At which pressure does the lattice parameter a of Ga2Au (antifluorite) reach 5.98 Å, within 0.01 Å? I answered this with PBEsol calculations in the unnamed plane-wave code. Runs are possible at 0, 2.5, 5 and 10 GPa and at no other settings.

Starting at 2.5 GPa, I get 6.03 Å. The result so far is too high. Since pressure usually shortens the lattice parameters, I moved to 5 GPa, which gives 5.98 Å. The target of 5.98 Å is met within the tolerance, and the search stops.